### The pressure required for a given lattice parameter c of CS2 (Cmce)

For CS2 (Cmce), the pressure is sought at which the lattice parameter c equals 8.534 Å, within 0.050 Å. Calculations with HSE06+D3, carried out in VASP 6.6.1, provide the answer. The available settings are restricted to 0, 1.5, 3 and 6 GPa, and no intermediate values can be computed.

The search begins at 0 GPa, where the value obtained is 9.554 Å. At this stage the result is too high. It is known that pressure usually shortens the lattice parameters, and the search therefore moves to 3 GPa, where the value is 8.787 Å. Since the last result approached the target without reaching it, the setting is moved further on, to 6 GPa, yielding 8.501 Å. The result is thus close enough to the target, and the search is complete after three runs. Exactly 8.534 Å would, on interpolation between the runs, correspond to a setting of about 5.65 GPa.